Our target is a defect formation energy of 2.9 eV, with a tolerance of 0.1 eV. The candidates are 10 titanium vacancies in crystals that contain silicon. We compute their defect formation energies one by one with PBEsol in the unnamed code. Before starting, we collect the outward shift of the neighbours of each candidate. These results come from earlier calculations and appear in the table below.

| candidate | crystal structure | defect | mean outward shift of neighbours (Å) |
|---|---|---|---|
| ZrTiSi4 | Amm2 | Ti vacancy, cell of 29 atoms | -0.091 |
| TiNbSi4 | Amm2 | Ti vacancy, cell of 29 atoms | -0.104 |
| Ti2PdIrSi4 | Pm | Ti vacancy (site 2 of 2), cell of 31 atoms | -0.099 |
| TiTaSi2 | P-6m2 | Ti vacancy, cell of 35 atoms | -0.063 |
| Ti3SiC2 | P6_3/mmc | Ti vacancy (6-fold site), cell of 47 atoms | 0.076 |
| Hf2Ti5IrSi8 | Pm | Ti vacancy (site 3 of 5), cell of 31 atoms | -0.118 |
| ZrTi3Si4 | Pm | Ti vacancy (site 3 of 3), cell of 31 atoms | -0.051 |
| Ti3PtSi4 | Pm | Ti vacancy (site 2 of 3), cell of 31 atoms | -0.091 |
| HfTi7Si8 | Pm | Ti vacancy (site 1 of 7), cell of 31 atoms | -0.073 |
| Ti3MoSi4 | Pmmm | Ti vacancy (site 1 of 3), −1.5% biaxial strain in the (010) plane, cell of 31 atoms | -0.051 |

Earlier results give us a guide for titanium vacancies in crystals that contain silicon. The outward shift of the neighbours and the defect formation energy mostly rise together in them. So a larger outward shift of the neighbours points to a higher defect formation energy.

1. First we take the Ti vacancy in Ti2PdIrSi4. Its defect formation energy is 1.5 eV.
2. The result falls short of the target. The next candidate should have a larger outward shift of the neighbours. We take the Ti vacancy in ZrTi3Si4, whose outward shift of the neighbours is -0.051 Å, and obtain 3.7 eV.
3. A linear estimate from the last two results suggests an outward shift of the neighbours of about -0.068 Å. Among those left, the Ti vacancy in HfTi7Si8 is nearest, at -0.073 Å. Its result is 3.6 eV.
4. Too high. Next comes the Ti vacancy in ZrTiSi4, with a smaller outward shift of the neighbours of -0.091 Å. It yields 3.0 eV.

The result agrees with the target 2.9 eV within the tolerance. The search ends with this crystal after four runs.